Which of 11 crystals of space group P-4m2 has a minimum direct gap of 0.606 eV, within 0.100 eV? The minimum direct gap is calculated with HSE03 in VASP 6.6.1, one candidate at a time. The crystal structures were relaxed beforehand with r2SCAN, a different method from the one used for the values here. Before the search begins, the mean atomic mass is already available for every candidate, as shown below.

| candidate | mean atomic mass (u) |
|---|---|
| GaInP2 | 62 |
| GaInSb2 | 107 |
| Ga2AsP | 61 |
| In2SbP | 96 |
| LuNbO4 | 55 |
| In2AsP | 84 |
| Al2AsP | 40 |
| B2AsN | 28 |
| SiGe7 | 67 |
| NbAlO4 | 31 |
| B2SbAs | 55 |

For crystals of space group P-4m2, previous results suggest a simple guide: where the mean atomic mass is higher, the minimum direct gap is mostly smaller. The candidates are picked with this in mind.

1. The first candidate is B2SbAs, with a minimum direct gap of 1.319 eV.
2. Since the result lies above the target, we turn to a crystal with a higher mean atomic mass. This is SiGe7, at 67 u, and it gives 0.987 eV.
3. A linear estimate from the last two results places the target near a mean atomic mass of 81 u. The closest remaining candidate is In2AsP, at 84 u. It gives 0.686 eV.

That is within the tolerance of the target, and this crystal is the one we wanted.